For WPCl (single layer), the biaxial strain in its plane is sought at which the minimum direct gap equals 0.69 eV within 0.01 eV. The search uses PBE as implemented in SIESTA. Runs may be carried out at 0, +1, +2 and +4 %, and at no other settings.

At 0 %, the starting point, the result is 0.76 eV.

The first run was made at one end of the range of settings, and its value came out too high. Only settings on one side of it therefore remain, so +2 % was run next, giving 0.62 eV.

Fitting a straight line to the last two results puts the target at roughly +1.0 %. The closest setting that can be used is +1 %, and it gives 0.69 eV.

This falls within tolerance, so the search is complete after three runs.